# Share of Zn replaced by Be as a control on the bulk modulus of ZnSe (zinc blende)

The aim is to find the share of Zn replaced by Be at which ZnSe (zinc blende) attains a bulk modulus of 71.71 GPa, to within 0.70 GPa. Calculations with PET-OMAD-S in UPET provide the answer. We restrict the runs to 0, 25, 50, 75 and 100 %, and no intermediate settings are computed.

We begin at 100 % and obtain 75.68 GPa.

With the first run at the edge of the range and its value too high, every remaining candidate lies on one side. The search turns to 50 % and obtains 68.72 GPa.

From the last two runs, a linear estimate gives about 71 %. The nearest setting we can use is 75 %, which yields 72.03 GPa.

This meets the target of 71.71 GPa within the tolerance, so no further runs are needed.

For reference, the table below gives the full sequence of runs described so far.

```
share replaced (%)	bulk modulus (GPa)
100	75.68
50	68.72
75	72.03
```